# A search over biaxial strain in the (11-20) plane for the wanted in-plane stress of Al2Ga3InAs6 (P3m1)

The goal is an in-plane stress of -1.5 GPa for Al2Ga3InAs6 (P3m1), within 0.2 GPa. We look for the biaxial strain in the (11-20) plane that gives it. The runs use r2SCAN in VASP. There are runs at -1, -0.5, +0.5 and +1 %. Those are the only settings we can use.

At -0.5 %, the first run gives -0.8 GPa. Right now we are too high. From physics, more stretching needs more tensile stress. So the next run should use -1 %. That run gives -1.5 GPa. This meets the target -1.5 GPa within the tolerance. No more runs are needed.